**Screening crystals of space group P-6m2 for a set elastic constant C11**

The task is to find, among 12 crystals of space group P-6m2, a crystal with an elastic constant C11 of 160.52 GPa give or take 20.00 GPa. We work through the candidates one by one, using PET-OMAD-S in UPET. From earlier calculations, we already know the mean nearest-neighbour distance of each candidate. The table below lists these values.

\begin{tabular}{lr}
\hline
candidate & mean nearest-neighbour distance (Å) \\
\hline
AgAu2Sn & 2.749 \\
Re6WMo & 2.725 \\
Zr3WN4 & 2.201 \\
W4MoN5 & 2.172 \\
La2AgPtGe2 & 2.777 \\
RbSr2AsI2 & 3.311 \\
Y2AlP3 & 2.701 \\
BaLiAs & 2.874 \\
GaIr2As & 2.527 \\
NbAlC2 & 2.189 \\
NiRu2Mo & 2.589 \\
CuRu3 & 2.603 \\
\hline
\end{tabular}

Earlier results show that, for crystals of space group P-6m2, the elastic constant C11 is mostly lower where the mean nearest-neighbour distance is larger. This is the rule we use to pick candidates.

Our first calculation is for RbSr2AsI2, with a result of 34.58 GPa. Too low. The next candidate should have a smaller mean nearest-neighbour distance, so we pick BaLiAs, with 2.874 Å, and get 69.21 GPa. We are too low, which points to a crystal with a smaller mean nearest-neighbour distance. With 2.701 Å, Y2AlP3 fits, and it gives 152.35 GPa. This is the crystal we were looking for.